# Finding the share of Nb replaced by Ta that gives ScNb3Re2 (Imm2) a chosen density of states near the Fermi level

Target: a density of states near the Fermi level of 0.499 states/eV per atom for ScNb3Re2 (Imm2), within 0.005 states/eV per atom. The setting to vary is the share of Nb replaced by Ta. All runs use PBE in CP2K 2026.2. The search is limited to 0, 33.3, 66.7 and 100 %. Runs cannot be made at any other setting.

A first calculation at 33.3 % gives 0.533 states/eV per atom.
Too high so far. To find the direction, the next run is at 100 %. The result is 0.462 states/eV per atom.
A linear estimate from the last two runs points to about 65 %. The closest setting that can be used is 66.7 %. The result there is 0.497 states/eV per atom.
This is within the tolerance. The search ends.